### Finding the biaxial strain in the (001) plane that gives KAlTe2 (I4/mcm) a wanted strain normal to the plane

We want to find the biaxial strain in the (001) plane at which KAlTe2 (I4/mcm) attains a strain normal to the plane of 0.7 %, to within 0.1 %. This is done with a series of calculations using PBEsol in VASP 6.6.1. The settings available for the runs are limited to -2, -1, +1 and +2 %.

Starting at -1 %, we obtain 0.3 %.

The result up to this point is too low. It is known that a crystal that is stretched in a plane usually gets thinner across it, so the setting has to be shifted accordingly, and with -2 % the calculation gives 0.6 %.

The result is close enough to the target value of 0.7 % to fall within the tolerance, and the search is complete after two runs.